### Finding the biaxial strain in the (001) plane that gives Sr2CrMoO6 (P4/mmm) a chosen volume per atom

For Sr2CrMoO6 (P4/mmm), we search for the biaxial strain in the (001) plane that brings the volume per atom to 11.592 Å³, accepting any result within 0.020 Å³. All runs use LDA in VASP. Runs are available at -1, 0, +1 and +2 % and at no other settings.

The search opens with a run at 0 %, which gives 11.431 Å³. The value obtained so far is too low. Since stretching a crystal usually gives it more volume, the next run uses +1 %, which gives 11.582 Å³. That is within the tolerance, and the search stops here, after two runs in total.